**Biaxial strain in the (001) plane as a means of setting the mean nearest-neighbour distance of V4GaS8 (F-43m)**

The aim is to identify the biaxial strain in the (001) plane for which V4GaS8 (F-43m) exhibits a mean nearest-neighbour distance of 2.2512 Å within 0.0006 Å. The calculations employ PBEsol as implemented in VASP. Calculations could be carried out only at -1.5, -0.75, 0, +0.75 and +1.5 %.

An initial calculation at +0.75 % yields 2.2615 Å.

The value obtained so far is too high. Since stretching a crystal usually moves its atoms apart, the next run used 0 %, which gave 2.2603 Å.

The change was in the correct direction yet insufficient. Continuing to -0.75 % yields 2.2557 Å.

A straight line through the last two runs reaches the target at approximately -1.48 %. The nearest available setting, -1.5 %, gives 2.2511 Å.

With this result inside the tolerance, the search is complete after four runs in total.